This search goes through 8 crystals of space group Fd-3m to find a formation energy of −1.13 eV/atom, within 0.05 eV/atom. We calculate the formation energy with PBEsol in GPAW for one crystal at a time. Earlier calculations give the mean nearest-neighbour distance of each candidate, as the following table lists.

| candidate | mean nearest-neighbour distance (Å) |
|---|---|
| Si3N4 | 1.8114 |
| Co3O4 | 1.9064 |
| Ga3Te4 | 2.7081 |
| In3Te4 | 2.8749 |
| NaTa2O6 | 2.1124 |
| Al3Te4 | 2.6943 |
| LiAl | 2.7455 |
| Ge2Bi2O7 | 2.0140 |

The choice follows a trend from earlier results for crystals of space group Fd-3m: those with a larger mean nearest-neighbour distance mostly have a higher formation energy.

For Co3O4, the first candidate, the calculated formation energy is −1.04 eV/atom.

Since the value is too high, we choose Si3N4, with a smaller mean nearest-neighbour distance of 1.8114 Å. The calculation gives −1.10 eV/atom.

So the search ends here, with the crystal it looks for.